# Looking through crystals of space group R3m for a given refractive index

The goal is a refractive index of 1.531, with a tolerance of 0.040, among 11 crystals of space group R3m. We work through them one by one with PBE calculations in Quantum ESPRESSO.

The table below lists the band gap for every candidate, taken from earlier calculations.

\begin{tabular}{lr}
\hline
candidate & band gap (eV) \\
\hline
KNbO3 & 2.46 \\
YAlN2 & 1.77 \\
Na3SI & 2.48 \\
KBrO3 & 3.84 \\
MgAl2O4 & 4.38 \\
CaBi2O4 & 1.59 \\
TiSnPb2O6 & 2.57 \\
KClO3 & 5.19 \\
NaNbO3 & 2.45 \\
RbClO3 & 5.28 \\
LiNbO3 & 2.83 \\
\hline
\end{tabular}

Among crystals of space group R3m, a larger band gap has mostly gone with a lower refractive index in earlier results, so we can use the band gap as a guide.

First we calculate KBrO3. The result is 1.655. We're over the target, so the next candidate should have a larger band gap. MgAl2O4 has 4.38 eV, and it comes out at 1.779. Against what the rule of thumb suggests, MgAl2O4 takes us further from the target, which shows the band gap isn't the whole story. We're over the target, so the next candidate should have a larger band gap. KClO3 has 5.19 eV, and it comes out at 1.517. This is close enough to the target of 1.531, so the search can stop with this crystal.